This section looks for a refractive index of 2.31, to within 0.02, among 11 crystals that contain lanthanum. The refractive index of each candidate is computed separately with PBE in VASP.

For each candidate, the band gap from earlier calculations is given in the table.

```
candidate           band gap (eV)
LaNbSi2O8 (I-4m2)            2.30
LaLuAl2O6 (R3)               5.09
LaYAl2O6 (R32)               4.55
LiLaTi2O6 (P4/mmm)           1.99
LaTi2TaO8 (I-4m2)            2.52
LaBr3 (P6_3/m)               3.02
NaLaSO (P4/nmm)              3.14
LaI3 (P6_3/m)                2.20
La2YScO6 (Pm)                3.48
LaCl3 (P6_3/m)               3.76
LaCuSeO (P4/nmm)             1.52
```

Earlier results for crystals that contain lanthanum show that those with a larger band gap mostly have a lower refractive index. This trend guides the choice of candidates.

Starting with LiLaTi2O6, the result is 2.52. The result exceeds the target. The next candidate therefore has a larger band gap: LaBr3 (3.02 eV), which gives 2.10. Joining the last two results by a straight line gives about 2.50 eV as the band gap for the target. LaTi2TaO8, with 2.52 eV, is nearest among those left and gives 2.29. This result lies within the tolerance, so this crystal is the one looked for.